**Finding the biaxial strain in the (110) plane that gives YN (rock salt) its wanted in-plane stress**

This search asks at which biaxial strain in the (110) plane YN (rock salt) reaches an in-plane stress of -6.2 GPa, within 0.6 GPa. Quantum ESPRESSO with PBEsol supplies the values. The available runs use -1.6, -0.8, +0.8 and +1.6 %, and nothing lies in between.

Starting at +0.8 %, we find 3.0 GPa. The current result is too high. Since more stretching needs more tensile stress, the next run moves to -0.8 %, which gives -3.1 GPa.

Drawing a straight line through the last two results, we expect the target at about -1.61 %. The closest setting we can use is -1.6 %, which yields -6.4 GPa. The result falls within the tolerance, which completes the search.